Which of 10 crystals of four elements has a volume per atom of 12.488 Å³, within 0.500 Å³? We calculate the volume per atom with PBEsol in the unnamed plane-wave code, one candidate at a time.

Here is the mean atomic mass of each candidate, known before the search begins.

| candidate | structure | mean atomic mass (u) |
|---|---|---|
| Co3PdSi2Ge2 | Pm | 60.6 |
| Ba2ScNbO6 | P4/mmm | 50.9 |
| Li4In2CoAu | R3m | 64.2 |
| Ni3Sb2PCl | C2 | 69.4 |
| CuH4Cl2O2 | C2/m | 18.9 |
| BaCaW2S8 | I-4 | 66.8 |
| BaCaHf2O6 | Pm | 63.0 |
| AlIn2BAs4 | Cm | 70.9 |
| Cu2HgSnSe4 | I-42m | 95.3 |
| Zn10TeSe3S6 | P1 | 60.5 |

When we look at earlier results for crystals of four elements, a higher mean atomic mass tends to go with a larger volume per atom. That gives us a sensible way to choose. Our first calculation is for BaCaW2S8, with a result of 25.399 Å³. To bring the value down toward the target, we try CuH4Cl2O2, with a lower mean atomic mass of 18.9 u. The result is 12.613 Å³. This lies within the tolerance, so the search ends with this crystal.